## Volume per atom of Al2In2BAs5 (Cm) as a function of biaxial strain in the (001) plane

Calculations with PBEsol in VASP were used to find the biaxial strain in the (001) plane that brings the volume per atom of Al2In2BAs5 (Cm) to 22.258 Å³ within 0.050 Å³. The computed settings are restricted to -3, -2, -1 and 0 %.

A first run was made at 0 %. It gives 22.651 Å³. The result is too high. The side of the next step is fixed by the fact that stretching a crystal usually gives it more volume, and the run at -1 % gave 22.401 Å³. A linear estimate based on the last two runs gives about -1.6 %. Of the available settings, -2 % is closest. It yields 22.142 Å³. The search ends without a setting within the tolerance. The target of 22.258 Å³ falls between the results at -2 % and -1 %, which are neighbours. Of these, -2 % comes closest with 22.142 Å³. A linear estimate puts the target at about -1.6 %.